This problem asks for the pressure that brings the change in volume per atom of Rh (fcc) to −4.7 %, within 0.2 %. Each run is an MEAM calculation in LAMMPS 22 Jul 2025. The settings for which runs can be made are limited to 5, 10, 15 and 20 GPa. Values between or beyond these cannot be calculated.

Starting at 10 GPa, the calculation gives −3.4 %. The value is too high, and with only one run the direction is undetermined. The second run, at 20 GPa, gives −6.2 %. A straight line through the last two runs reaches the target at about 14.6 GPa. The nearest available setting is 15 GPa, which gives −4.8 %. This lies within the tolerance of the target value, and no further runs are needed.